We want the strain along the line at right angles to a shortest lattice vector under uniaxial stress at which the ionisation energy of WMoS4 (single layer) comes to 6.261 eV, give or take 0.004 eV, and we are finding it with HSEsol in VASP. All geometries come from an earlier relaxation with PBE. The available settings are 0, +1.5, +3 and +4.5 %, and nothing in between can be run.

Starting from 0 %, we get 6.306 eV.
A value that is too high from the very end of the range narrows things down to one side. Our next run therefore used +3 %, and it returned 6.259 eV.
This meets the target of 6.261 eV within the tolerance, and the search is finished.
An interpolation between the runs puts the setting for exactly 6.261 eV at about +2.87 %.